The objective was a minimum direct gap of 1.73 eV, within 0.10 eV, from one of 12 crystals of space group P-4m2. Candidates were calculated one after another in GPAW with LDA. The crystal structures had been relaxed with PBEsol beforehand. For all candidates, the mean atomic mass was available beforehand, as listed below.

```
candidate      mean atomic mass (u)
AlInAs2                        72.9
ZrHfO4                         55.6
ZrSnC2                         58.5
HfTiS4                         59.1
Zr3SiO8                        35.8
Cd4Se3S                        89.8
ScTaO4                         48.3
NbAlO4                         30.6
Si3Sn                          50.7
ZnCd2HgTe4                    125.1
Hf4Si2GeSnO16                  50.7
YTaO4                          55.6
```

For crystals of space group P-4m2, earlier results indicated that the minimum direct gap was mostly smaller where the mean atomic mass was higher. The search made use of this.

A first calculation for HfTiS4 returned 0.26 eV. Since the value fell short of the target, NbAlO4 was chosen for its lower mean atomic mass of 30.6 u. The result was 2.22 eV. By linear estimate, the target corresponded to a mean atomic mass of about 37.7 u. Zr3SiO8 was the closest remaining match at 35.8 u and gave 1.71 eV. The requirement was met, and no further crystals were examined.